## Finding the biaxial strain in the plane normal to [001] that gives BaS (rock salt) the wanted pressure

Which biaxial strain in the plane normal to [001] gives BaS (rock salt) a pressure of 0.6 GPa, within 0.2 GPa? Calculations with PBE in the unnamed code settle this. The workflow accepts only -3, -2.5, -2, -1.5, -1, +0.5, +1, +1.5 and +2 % as settings, so the answer has to come from this list.

Starting at -2 %, we obtain 1.5 GPa. With the value too high, we turn to +0.5 %, because stretching a crystal lowers the pressure in it. This run gives -0.3 GPa. The linear estimate from the last two runs points to about -0.75 %, so we run the nearest setting, -1 %, and get 0.7 GPa. This meets the target of 0.6 GPa within the tolerance, which ends the search after three runs.